Calculations with PBE in CP2K 2026.2 serve to find the biaxial strain in the (001) plane at which the density of TiNbSi2 (Cmmm) equals 5.179 g/cm³ within 0.010 g/cm³. Runs could be performed at -2.4, -1.2, 0, +1.2 and +2.4 % and at no other settings.

The search starts at -2.4 %, which gives 5.441 g/cm³. It is known that stretching a crystal usually lowers its density. As the current value is too high, the next run uses 0 % and gives 5.310 g/cm³. By a linear estimate from the last two runs, the target lies at about +2.4 %. The nearest setting, +2.4 %, yields 5.175 g/cm³. This lies within the tolerance, and the search ends after three runs.